## Searching over the biaxial strain in the (0001) plane for a target volume per atom in Zn2SeS (P3m1)

The task is to find the biaxial strain in the (0001) plane at which Zn2SeS (P3m1) has a volume per atom of 21.4 Å³, within 0.1 Å³. The calculations are carried out with r2SCAN in VASP 6.6.1. The set of available settings is limited to -1.6, -0.8, 0, +0.8 and +1.6 %.

The first run, at 0 %, gives 21.1 Å³.

At this stage the value is too low. We know that stretching a crystal usually gives it more volume, so we move to +0.8 % and obtain 21.4 Å³.

This is within the tolerance, so the search stops here.